For Ba3ZrSn2O9 (P4/mmm), I searched for the strain along [001] under uniaxial stress that gives a volume per atom of 14.27 Å³, within 0.01 Å³. The runs used rigid-ion Morse in LAMMPS. The settings available to me are -0.5, 0, +0.5 and +1 %, and nothing in between.

I started at 0 %. That gives 14.31 Å³. The current value is too high. The relevant fact here is that stretching a crystal usually gives it more volume. Following it, the next setting is -0.5 %. That run gives 14.27 Å³. That is close enough to the target of 14.27 Å³, and I stopped there.